You wanted to know at which pressure Lu4PdGe8 (Pmm2) has a mean nearest-neighbour distance of 2.697 Å, to within 0.003 Å. I ran CHGNet 0.3.0 in the chgnet package at several settings to find out. The setup allows runs at 0, 2.5, 5 and 10 GPa, but not at any other setting.

The first run, at 2.5 GPa, gave 2.682 Å. With the current value too low, and given that pressure usually brings the atoms closer together, the sensible next step was 0 GPa. It produced 2.699 Å. Since that falls inside the tolerance, no further runs were needed. In total it took two runs.